Al2Ga3InP3N3 (P31m): steering its volume per atom with the biaxial strain in the (11-20) plane

Calculations with LDA in SIESTA 5.4.2 are used to find the biaxial strain in the (11-20) plane at which the volume per atom of Al2Ga3InP3N3 (P31m) comes to 15.9 Å³, within 0.1 Å³. The available runs cover -1.5, 0, +1.5 and +3 % and nothing in between.

The first run, at +3 %, gives 16.2 Å³. It is known that stretching a crystal usually gives it more volume. With the current value too high, the search moves to 0 % and obtains 15.6 Å³.

Treating the change between the last two runs as linear, we expect the target near +1.5 %. The run at +1.5 %, the nearest available, gives 15.9 Å³. This result falls inside the tolerance, and the search stops here.